For LuYAl2O6 (P-3m1), I searched for the biaxial strain in the (0001) plane that gives a density of 6.111 g/cm³ within 0.010 g/cm³, using calculations with PBEsol in VASP 6.6.1. I could only run the calculations at -3.6, -2.4, -1.2 and 0 %.

The first calculation was at 0 %, and the result was 6.045 g/cm³. Because stretching a crystal usually lowers its density, and my value was too low, I tried -2.4 % next and obtained 6.187 g/cm³. I drew a straight line through my last two results, which crosses the target near -1.1 %. The nearest setting available was -1.2 %, giving 6.114 g/cm³. The result is within the tolerance, which ended the search after three runs.

All of the runs from this section are summarised below in the order they were made.

```
strain (%)  density (g/cm³)
0                     6.045
-2.4                  6.187
-1.2                  6.114
```